**Finding the biaxial strain in the (001) plane that gives CuIr2S4 (spinel) a chosen density**

Problem: find the biaxial strain in the (001) plane for which the calculated density of CuIr2S4 (spinel) lies within 0.020 g/cm³ of 7.944 g/cm³. Method: PBE, in VASP 6.6.1. Only the following settings are available for runs: -4.5, -3, -1.5 and 0 %.

We begin at 0 % and obtain 7.815 g/cm³.

At this stage the value is too low. Physics helps with the next step: stretching a crystal usually lowers its density. We therefore choose -3 %, which gives 8.066 g/cm³.

A straight line through the last two runs reaches the target at about -1.5 %. The nearest available setting is -1.5 %, which gives 7.939 g/cm³.

Since this is within the tolerance, the search is finished after three runs.